### Finding the pressure that gives CuInS2 (I-42d) the right lattice parameter a

To settle which pressure yields a lattice parameter a of 5.486 Å for CuInS2 (I-42d), within 0.007 Å, a series of r2SCAN calculations was run in VASP 6.6.1. Runs are available at 0, 1.5, 3, 4.5 and 6 GPa and at no other settings.

At 3 GPa, the opening run comes out at 5.450 Å.

So far the result is too low. Physics offers a guide here: pressure usually shortens the lattice parameters. Following that hint, the next run uses 0 GPa and yields 5.525 Å.

On a linear estimate, the target lies at about 1.6 GPa. The nearest setting that can be used is 1.5 GPa, and it gives 5.486 Å.

This is within the tolerance of the target value, so no further runs are needed.